### Finding a crystal with a given Sommerfeld coefficient among crystals that contain selenium

Calculations with PBEsol+DMFT, run in w2dynamics 1.1.5 on the bands of Quantum ESPRESSO 7.5, are used here to find which of 15 crystals that contain selenium has a Sommerfeld coefficient of 1.661 mJ/(K²·mol of atoms), within a tolerance of 0.100 mJ/(K²·mol of atoms), testing one candidate at a time. The atomic positions and cell shapes come from an earlier relaxation with r2SCAN+D3(BJ), a different method from the one used for the values themselves. The calculations assume a paramagnet at 600 K. For each of the candidates, the quasiparticle mass enhancement is known from previous calculations:

| candidate | mass enhancement |
|---|---|
| NbPt2Te3Se3 (P3m1) | 1.2 |
| PdSe2 (CdI2 type) | 1.0 |
| Nb3ReSe8 (Cm) | 1.2 |
| PdTeSe (P3m1) | 1.0 |
| V2WSe4S2 (P3m1) | 1.6 |
| VSe2 (CdI2 type) | 1.6 |
| VSn3Se8 (P-3m1) | 2.0 |
| TiNbSe (P4/nmm) | 1.1 |
| TiWSe2S2 (P3m1) | 1.1 |
| V3SnSe8 (P-3m1) | 1.8 |
| TiSeS (P6_3mc) | 1.1 |
| TiMoSe2S2 (P3m1) | 1.1 |
| V2Se (P4/nmm) | 1.3 |
| VSe2 (R3m) | 1.6 |
| Ni2PtSe6 (R-3) | 1.1 |

In earlier results for crystals that contain selenium, the quasiparticle mass enhancement and the Sommerfeld coefficient have mostly risen together, so that a larger quasiparticle mass enhancement meant a larger Sommerfeld coefficient. The search follows this trend. The first candidate is V3SnSe8, whose Sommerfeld coefficient comes out at 3.721 mJ/(K²·mol of atoms). Too high, so we move to a smaller quasiparticle mass enhancement. The choice is NbPt2Te3Se3, whose quasiparticle mass enhancement is 1.2, and its result is 1.791 mJ/(K²·mol of atoms). To bring the value down toward the target, we take TiNbSe, with a smaller quasiparticle mass enhancement of 1.1. Its result is 1.620 mJ/(K²·mol of atoms). The target of 1.661 mJ/(K²·mol of atoms) has now been reached closely enough, and this crystal ends the search after three runs.